Our question is this: which biaxial strain in the (100) plane brings the in-plane stress of AlAgS2 (I-42d) to 1.281 GPa, to within 0.100 GPa? To find out, we run calculations with r2SCAN in VASP. Only the settings -2, -1, +1 and +2 % can be used for the runs, so we have to pick from this list.

The first run, at −1 %, gives −0.689 GPa.

So far the value is too low. Here some physics helps: more stretching needs more tensile stress. Following that, we try +2 % and get 1.328 GPa.

This result is within the tolerance, and we are done after two runs.

For exactly 1.281 GPa, interpolation between the runs gives a setting of about +1.93 %.